Calculations (PBE, GPAW) are used to find at which biaxial strain in the (001) plane the mean nearest-neighbour distance of ZrHf2C3 (Cmcm) equals 2.3111 Å, to within 0.0030 Å. Only the settings -2.4, -1.6, -0.8 and 0 % are available for calculation.

At 0 %, 2.3305 Å is obtained.

Because stretching a crystal usually moves its atoms apart, and the value obtained so far is too high, the search was moved to −0.8 %. This run gave 2.3121 Å. This falls within the tolerance, so no further settings were tried.